AlW3 (Immm): Fermi velocity as a function of strain along [001] under uniaxial stress

For AlW3 (Immm), the strain along [001] under uniaxial stress was sought at which the Fermi velocity equalled 4.005 ×10⁵ m/s to within 0.005 ×10⁵ m/s. The Fermi velocity was calculated with PBE using CP2K 2026.2. The calculations were restricted to 0, +1.2, +2.4 and +3.6 %, and no other settings were available.

The search began at 0 %, where the result was 4.032 ×10⁵ m/s. Because the opening run sat at an extreme of the range and its result exceeded the target, the search continued from the one side left open. Setting +2.4 % was tried next and yielded 3.974 ×10⁵ m/s. A straight line through the last two results reached the target at about +1.1 %. The nearest available setting was +1.2 %, which gave 4.004 ×10⁵ m/s. This value satisfied the tolerance set for the target, and the search finished after three runs in total.